Target: a volume per atom of 12.79 Å³ (tolerance 0.05 Å³) for K2ZrWO6 (P4/mmm), to be reached by adjusting the pressure. Method PET-OMat-S, code UPET. The available settings are 0, 3, 6, 9 and 12 GPa, and runs at any other setting are not possible.

At 0 GPa, the result is 13.75 Å³. The current value is too high. Since pressure lowers the volume per atom, the next run uses 6 GPa, which gives 13.24 Å³. The last two results, joined by a straight line, reach the target at about 11.3 GPa. At 12 GPa, the nearest available setting, the result is 12.82 Å³. That meets the target of 12.79 Å³. Search complete.

For reference, the runs described so far, in the order they were made:

| pressure (GPa) | volume per atom (Å³) |
|---|---|
| 0 | 13.75 |
| 6 | 13.24 |
| 12 | 12.82 |